Among 11 crystals of space group C222, I wanted to find one with a mean nearest-neighbour distance of 2.46 Å, allowing 0.04 Å. Rather than calculating all of them, I computed the mean nearest-neighbour distance with PBEsol in SIESTA for one candidate after another. The table below gives the mean atomic mass of every candidate, which was known before the search began.

```
candidate  mean atomic mass (u)
Hf2GeO6                    58.4
Zr3HfO8                    48.3
YNb2V4Sn6                  91.6
In8CdFe                   108.7
Mg3Cu5                     48.8
ZrHfV2O8                   41.6
In8CdNi                   109.0
Ge2Se6C                    70.1
In8AgAu                   122.3
InAlSb2                    96.3
TiSn3O8                    44.3
```

My choice is guided by earlier results for crystals of space group C222, in which those with a higher mean atomic mass mostly also show a larger mean nearest-neighbour distance.

I began with Mg3Cu5, for which the mean nearest-neighbour distance comes out as 2.58 Å. As the value is too high, I went on to TiSn3O8, whose mean atomic mass of 44.3 u is lower. The calculation gives 2.01 Å. The result is below the target. Moving to a higher mean atomic mass, I took Zr3HfO8, at 48.3 u, which gives 2.06 Å. In all, I made three runs in this search. On the evidence of those runs and of the rule by which candidates were chosen, the crystal I was seeking should have a mean atomic mass between 48.3 u and 48.8 u, but no candidate left untried lies in that interval. The closest value among my results was 2.58 Å, obtained for Mg3Cu5.